The aim is to find the pressure that brings the minimum direct gap of H9C14NO (P2_1/c) to 2.032 eV, to within 0.030 eV. Each run is a calculation with MN15 in VASP 6.6.1. The crystal structures had been relaxed with r2SCAN+D3(BJ) before these calculations. Calculations are available only at 0, 1.5, 3, 4.5 and 6 GPa.

The calculation at 0 GPa, the first in the series, gives 2.640 eV. The search began at the end of the range of settings, where the result came out too high. This leaves settings on one side only. With 3 GPa the calculation gives 2.257 eV. A linear estimate from the two latest runs gives about 4.8 GPa. Running at 4.5 GPa, the closest available setting, yields 2.142 eV. A straight line through the last two runs reaches the target at about 5.9 GPa. The nearest available setting is 6 GPa, which gives 2.041 eV. Since the value is now within the tolerance, no further runs are needed. The search took four runs in all.

All the runs described above are collected in the following table, in the order they were carried out.

| pressure (GPa) | minimum direct gap (eV) |
|---|---|
| 0 | 2.640 |
| 3 | 2.257 |
| 4.5 | 2.142 |
| 6 | 2.041 |